### A target Debye temperature among crystals that contain phosphorus

The goal is to find, among 11 crystals that contain phosphorus, a crystal whose Debye temperature is 197.43 K to within 10.00 K. The Debye temperature was computed with SevenNet-l3i5 in SevenNet, candidate by candidate. From earlier calculations we already know the volume per atom of every candidate:

| candidate | structure | volume per atom (Å³) |
|---|---|---|
| TaNbP2 | Cm | 16.042 |
| TiAlP2 | P-4m2 | 21.649 |
| YInP2 | P4/mmm | 22.170 |
| NbReP | Pnma | 14.886 |
| Ga4In2Sb5P | Pm | 30.113 |
| Ga4Sb2AsP | R3m | 25.510 |
| MgSiP2 | I-42d | 21.218 |
| Al3As2P | I-4m2 | 22.473 |
| Th4AsP3Te4 | I-42m | 26.694 |
| AlBP2 | P-4m2 | 14.863 |
| Mg2ZnSi2GeP6 | Cm | 21.539 |

Looking at earlier results for crystals that contain phosphorus, those with a larger volume per atom tend to have a lower Debye temperature. I used that to pick candidates.

1. YInP2 comes first, at 286.46 K.
2. That's too high, so next is a crystal with a larger volume per atom: Ga4Sb2AsP, at 25.510 Å³. It gives 248.41 K.
3. From the last two results, a linear estimate gives a volume per atom of about 29.985 Å³. Of the remaining crystals, Ga4In2Sb5P is nearest with 30.113 Å³. Its result is 199.30 K.

It's within the tolerance, so this is the one. Total: three runs.